Calculations with PBEsol in VASP 6.6.1 are used to identify which of 14 crystals that contain palladium has a density of states near the Fermi level of 0.664 states/eV per atom, to within 0.040 states/eV per atom. They are done one candidate at a time.

Earlier calculations give the volume per atom for each candidate, as shown below.

| candidate | volume per atom (Å³) |
|---|---|
| Fe3Pd4Pt (P4/mmm) | 13.675 |
| Co2Pd (CdI2 type) | 11.991 |
| CuPdSn2 (P-3m1) | 19.012 |
| AgPd (WC type) | 15.489 |
| FePd (P3m1) | 13.262 |
| Co3Pd3Sb2 (P4mm) | 14.034 |
| Mn2Co2Ni3Pd (Pmm2) | 11.255 |
| MnPd2As (Heusler) | 14.791 |
| LiPd (R-3m) | 13.495 |
| PdSi (zinc blende) | 19.495 |
| ZrAlPd2 (Heusler) | 16.273 |
| Mn2CoPdGe2 (P-6m2) | 12.950 |
| Pd3Ru3Si2Ge (P-6) | 13.993 |
| Ni3Pd (Pmmn) | 11.537 |

Since earlier results for crystals that contain palladium show that a larger volume per atom mostly comes with a lower density of states near the Fermi level, the candidates are chosen with this in mind. Starting with PdSi, the density of states near the Fermi level is found to be 0.432 states/eV per atom. The result falls short of the target. The next candidate therefore has a smaller volume per atom: CuPdSn2 (19.012 Å³), which gives 0.335 states/eV per atom. The result for CuPdSn2 moved away from the target, against the rule of thumb, so the volume per atom is not all that counts. The search continues. Since the value lies below the target, ZrAlPd2 follows, with its smaller volume per atom of 16.273 Å³. It yields 0.671 states/eV per atom. With this value the target of 0.664 states/eV per atom is met within the tolerance, and this crystal is taken as the one sought.